# Searching crystals that contain strontium for a target bulk modulus

Here there are 10 crystals that contain strontium, and the goal is the one whose bulk modulus comes to 13 GPa, within 2 GPa. Each candidate is calculated separately with PBE, using GPAW.

Each candidate's formation energy is already known from earlier calculations, and the table below lists them:

| candidate | formation energy (eV/atom) |
|---|---|
| Sr2Ta2O7 (Fd-3m) | -2.98 |
| BaSrPb6 (Fm-3m) | -0.37 |
| SrO (rock salt) | -2.70 |
| Sr7Ca (Fm-3m) | 0.01 |
| SrS (rock salt) | -2.16 |
| SrTe (rock salt) | -1.74 |
| Sr3CaS4 (Pm-3m) | -2.14 |
| Sr2AsH (P4/mmm) | -0.85 |
| NaSrIn3P4 (P-43m) | -0.32 |
| BaSrBi (Imm2) | -0.77 |

What guides the choice is a trend in earlier results for crystals that contain strontium: where the formation energy is higher, the bulk modulus is mostly lower.

We start with SrO, and its bulk modulus comes out as 84 GPa. We're above the target, so we pick BaSrBi, whose formation energy of -0.77 eV/atom is higher. That gives 23 GPa. The linear estimate from the last two results is a formation energy of about -0.45 eV/atom. Of those left, BaSrPb6 is nearest, with -0.37 eV/atom, and it comes out at 35 GPa. The rule of thumb let us down with BaSrPb6, whose result moved away from the target. The formation energy is only part of the picture, and we continue. We're above the target, so we pick Sr7Ca, whose formation energy of 0.01 eV/atom is higher. That gives 13 GPa. So this is the crystal we were looking for.